## Selecting from crystals that contain cadmium by formation energy

Target: a formation energy of -1.52 eV/atom, tolerance 0.05 eV/atom, among 8 crystals that contain cadmium. The calculations use SevenNet-l3i5 in SevenNet and treat one candidate at a time.

From earlier calculations, the candidates have the following mean nearest-neighbour distances:

| candidate | mean nearest-neighbour distance (Å) |
|---|---|
| Cd2PbS3 (Imm2) | 2.62 |
| Be3CdTe4 (P-43m) | 2.54 |
| Cd6TeSe2S3 (Cm) | 2.63 |
| Cd4PbS5 (C2/m) | 2.74 |
| MgZnCd2O4 (Amm2) | 2.07 |
| ZnCdHg2Te4 (I-42m) | 2.76 |
| Ga2CdO4 (Cc) | 1.91 |
| Cd2Re2O7 (Fd-3m) | 2.03 |

The choice follows a trend seen in earlier results for crystals that contain cadmium. Those with a larger mean nearest-neighbour distance mostly have a higher formation energy.

We start with ZnCdHg2Te4. Its formation energy comes out as -0.32 eV/atom.

The value is too high. Next comes Ga2CdO4, with a smaller mean nearest-neighbour distance of 1.91 Å, and it gives -1.56 eV/atom.

That is within the tolerance, so this crystal is the one sought. The search stops here.